## Selection of a crystal by mean nearest-neighbour distance from crystals of space group P-4m2

Which of 13 crystals of space group P-4m2 has a mean nearest-neighbour distance of 2.890 Å within 0.030 Å is determined by PBEsol calculations in GPAW, one candidate at a time.

Each candidate's mean atomic mass is already available, as listed below.

| candidate | mean atomic mass (u) |
|---|---|
| GaAu2Sn2Sb | 137.1 |
| Si7C | 26.1 |
| Al3Ga3Au2 | 85.5 |
| GaInP2 | 61.6 |
| InAu2Sn2Sb | 144.7 |
| ZrHf3O8 | 62.9 |
| ZrSO | 46.4 |
| Zn2SeS | 60.4 |
| Hf2SiGeTe2 | 118.8 |
| Ga2AsP | 61.3 |
| Sr3Zr3Sn2C2 | 79.8 |
| Zr2HF | 50.6 |
| ZnCd3Te4 | 114.1 |

In crystals of space group P-4m2, earlier results link a higher mean atomic mass mostly to a larger mean nearest-neighbour distance. This trend guides which candidate comes next. Zn2SeS comes first and gives 2.358 Å. The result is too low. Next is Hf2SiGeTe2, whose mean atomic mass is higher (118.8 u), giving 2.771 Å. Linear estimation from the last two results suggests a mean atomic mass near 135.6 u. Among the remaining crystals, GaAu2Sn2Sb with 137.1 u is closest and gives 2.824 Å. The value is below the target. A candidate with a higher mean atomic mass, InAu2Sn2Sb at 144.7 u, gives 2.877 Å. With the target of 2.890 Å met within tolerance, this crystal ends the search. In total, four runs were made.